The aim is to find the biaxial strain in the (010) plane at which the density of Sr2Si (Pnma) equals 3.341 g/cm³ to within 0.007 g/cm³. I use PET-MAD-S 1.6 calculations carried out with UPET 0.3.1. Only the settings -1.5, -0.75, 0, +0.75 and +1.5 % could be computed, so the answer has to be chosen from among them.

A first calculation at 0 % results in 3.375 g/cm³. At this point my result was too high. It is known that stretching a crystal usually lowers its density, so the next setting I chose was +0.75 %, and it yielded 3.340 g/cm³.

This matches the target of 3.341 g/cm³ within the tolerance, so I stopped the search after two runs. Between the runs, interpolation gives about +0.729 % as the setting for exactly 3.341 g/cm³.